A target band gap among crystals of space group P3m1

This search asks which of 8 crystals of space group P3m1 has a band gap of 6.58 eV, within 0.05 eV. We calculate the band gap with PBE0@PBE in GPAW 26.7.0, one candidate at a time. The calculations start from structures already relaxed with PBE+D3(BJ). Below, we list the mean atomic mass that is already known for each candidate.

```
candidate    mean atomic mass (u)
Al3Ga5Te8                      91
Al2Ga5InS8                     48
Mg2BrCl3                       39
Sn5Se3S7                       70
Mo4Se7S                        81
GaInSe2                        86
Ga3InTeSe3                     86
Ga7InTe3Se5                    86
```

Earlier results for crystals of space group P3m1 show that those with a higher mean atomic mass mostly have a smaller band gap. This guides the choice among the candidates.

The search begins with Al3Ga5Te8, which gives 1.46 eV. Since the value is too low, we move to a lower mean atomic mass and calculate Al2Ga5InS8 (48 u), which yields 2.60 eV. That is too low, so the next candidate has a lower mean atomic mass: Mg2BrCl3, at 39 u. It gives 6.57 eV. With this result inside the tolerance, the search is complete.